# Target effective electron mass in crystals of three elements

This search looks for an effective electron mass of 0.422 mₑ, within 0.010 mₑ, among 10 crystals of three elements. Each candidate is calculated in turn, using PBE in CP2K 2026.2. Structure relaxation was done with PBEsol prior to the calculations listed here.

Earlier calculations give the band gap of every candidate. The values are listed below.

| candidate | band gap (eV) |
|---|---|
| K4TeO5 (P-1) | 1.82 |
| SrGa2O4 (Cc) | 2.98 |
| Li5PO (F-43m) | 0.66 |
| AlGa4As5 (R3m) | 0.63 |
| HfSn3O8 (P2/m) | 1.50 |
| CdPb3Se4 (R-3m) | 0.30 |
| Cd2As3I (C2/c) | 0.82 |
| B6PN5 (R3) | 3.69 |
| MnCd2S3 (Imm2) | 0.60 |
| ScGaN2 (R3m) | 2.17 |

The choice follows a trend seen in earlier results for crystals of three elements. When the band gap is larger, the effective electron mass is mostly larger too.

First we calculate AlGa4As5. The effective electron mass is 0.040 mₑ. The result is below the target. Next is SrGa2O4, whose band gap is larger, at 2.98 eV. It gives 0.357 mₑ. A linear estimate from the last two results gives a band gap of about 3.46 eV. The closest remaining candidate is B6PN5, at 3.69 eV. The result is 0.415 mₑ. The search is complete. This is the crystal it was looking for.